We calculate the band gap of 10 crystals that contain calcium one after the other with PBE in Quantum ESPRESSO 7.5, until a value lies within 0.1 eV of 3.4 eV.

Values of formation energy from earlier calculations are available for all candidates and are shown in the following table.

```
candidate                  formation energy (eV/atom)
CaMn2O4 (Fddd)                                  -2.10
CaZrS3 (Pnma)                                   -1.78
CaLi3MnAs3 (R-3)                                -0.59
CaPd2As2 (I4/mmm)                               -0.72
CaSe (rock salt)                                -2.03
CaRhSO2 (P4/mmm)                                -1.08
Ca4Zr4S7O5 (P1)                                 -2.32
CaSbO3 (cubic perovskite)                       -1.76
CaSc2TiO6 (R3)                                  -3.29
Ca2SnPb3Sb2 (P-4m2)                             -0.37
```

The search draws on a trend seen earlier for crystals that contain calcium: a higher formation energy mostly comes with a smaller band gap.

1. Candidate 1, Ca2SnPb3Sb2, yields 0.0 eV.
2. Too low. Next is Ca4Zr4S7O5, whose formation energy is lower at -2.32 eV/atom. Result: 2.0 eV.
3. The result falls short of the target. Moving to a lower formation energy, we take CaSc2TiO6 (-3.29 eV/atom), which gives 3.4 eV.

This crystal meets the target of 3.4 eV, and the search stops here.